Crystals of two elements: selection by volume per atom

The aim is to find, among 15 crystals of two elements, one with a volume per atom of 22.39 Å³ to within 0.70 Å³. Candidates are calculated one after another using revPBE in ABINIT 10.8.3. Listed below is the mean atomic mass of each candidate, known before the search.

| candidate | mean atomic mass (u) |
|---|---|
| ZnSe (zinc blende) | 72.18 |
| AlAs (zinc blende) | 50.95 |
| HfO2 (fluorite) | 70.16 |
| LuMg3 (Cu3Au type) | 61.97 |
| Si5C3 (P-43m) | 22.06 |
| Si3Sn (P3m1) | 50.74 |
| InP (wurtzite) | 72.90 |
| Mg3Sb2 (P-3m1) | 63.29 |
| MoSi2 (I4/mmm) | 50.71 |
| BeAl (R-3m) | 18.00 |
| InP (zinc blende) | 72.90 |
| SiC (zinc blende) | 20.05 |
| ZrW2 (cubic Laves) | 152.97 |
| HfO2 (P4_2/nmc) | 70.16 |
| Li2O (antifluorite) | 9.96 |

Earlier results for crystals of two elements show that those with a higher mean atomic mass mostly have a larger volume per atom, and this guides the choice.

The first candidate is InP (wurtzite), with a calculated volume per atom of 27.14 Å³.

Since the result exceeds the target, the next candidate is Si3Sn, with a lower mean atomic mass of 50.74 u. Its result is 24.26 Å³.

According to a linear estimate from the last two results, the target corresponds to a mean atomic mass of about 36.35 u. The nearest remaining candidate is Si5C3, at 22.06 u, which yields 12.82 Å³.

From a straight line through the two latest points, a mean atomic mass of about 46.05 u is expected to meet the target. Next comes MoSi2, whose mean atomic mass of 50.71 u is the closest available, with a result of 13.66 Å³.

The search ended without a match. Based on the results gathered and the rule that guided the search, the wanted crystal was expected to have a mean atomic mass between 50.71 u and 50.74 u, yet none of the untried candidates fell within that range. The closest result was that of Si3Sn, at 24.26 Å³.